## The minimum direct gap across crystals that contain fluorine: a search for one value

Using PBE in GPAW, we calculate the minimum direct gap of 10 crystals that contain fluorine one at a time until one reaches 1.34 eV, within 0.30 eV.

From earlier calculations, each candidate has the following formation energy:

| candidate | formation energy (eV/atom) |
|---|---|
| Cs3Br2F (P-6m2) | -2.05 |
| Mg3ZnF8 (Pmmm) | -3.21 |
| InF3 (ReO3 type) | -2.49 |
| Ca2PF (R-3m) | -2.01 |
| CaHgI2F2 (R-3m) | -1.68 |
| YTeF (P4/nmm) | -2.53 |
| PtF4 (Fdd2) | -1.25 |
| CaLiAlF6 (P312) | -3.54 |
| CsNaF2 (R-3m) | -2.55 |
| LiMgAlF6 (P312) | -3.38 |

The choice follows a trend seen in earlier results for crystals that contain fluorine. Those with a higher formation energy mostly have a smaller minimum direct gap.

We begin the search with CaLiAlF6 and obtain 7.71 eV. That is too high, so we turn to a crystal with a higher formation energy: CaHgI2F2, with -1.68 eV/atom. It gives 2.52 eV. A linear estimate from the last two results points to a formation energy of about -1.26 eV/atom. We take PtF4, at -1.25 eV/atom the closest remaining candidate, and obtain 1.29 eV. That value matches the target, 1.34 eV, and the search ends after three runs.